The following question is considered: which of 11 films with (111) faces has a surface energy of 0.71 J/m², within 0.06 J/m²? The surface energy is obtained with PET-OMat-S in UPET, one candidate after another.

From earlier calculations, the mean nearest-neighbour distance is known for each of the candidates. The table below gives these values.

\begin{tabular}{lrrr}
\hline
candidate & crystal structure & film & mean nearest-neighbour distance (Å) \\
\hline
Al2Pt(111) & antifluorite & 17.0 Å & 2.55 \\
GaFe3(111) & Cu3Au type & 4.2 Å & 2.47 \\
CoSi2(111) & fluorite & 6.2 Å & 2.29 \\
Co(111) & fcc & 10.0 Å & 2.45 \\
Au(111) & fcc & 12.0 Å & 2.93 \\
Sn(111) & fcc & 5.6 Å & 3.21 \\
IrSi2(111) & fluorite & 6.6 Å & 2.43 \\
CdPt3(111) & Cu3Au type & 6.9 Å & 2.80 \\
TiAl3(111) & Cu3Au type & 6.8 Å & 2.75 \\
FeCo3(111) & Cu3Au type & 8.0 Å & 2.46 \\
Fe3Pt(111) & Cu3Au type & 4.3 Å & 2.54 \\
\hline
\end{tabular}

The choice is guided by a trend seen in earlier results for films with (111) faces: among them, a larger mean nearest-neighbour distance mostly goes with a lower surface energy.

For the first candidate, FeCo3(111), the calculation gives 2.15 J/m². This result is too high, so a crystal with a larger mean nearest-neighbour distance is taken next: Sn(111), with a mean nearest-neighbour distance of 3.21 Å. It gives 0.24 J/m². If the last two results are joined by a straight line, the target corresponds to a mean nearest-neighbour distance of about 3.03 Å. Among the remaining crystals, Au(111), at 2.93 Å, lies nearest. It yields 0.63 J/m². A linear estimate from the last two results puts the target at a mean nearest-neighbour distance of about 2.87 Å. The closest remaining candidate is CdPt3(111) (2.80 Å), for which 1.20 J/m² is obtained. After four runs, the search was ended without a match. On the basis of the results obtained and the rule that guided the search, the wanted crystal would be expected to have a mean nearest-neighbour distance between 2.80 Å and 2.93 Å, but none of the untried candidates falls in that interval. The closest result was obtained for Au(111), with 0.63 J/m².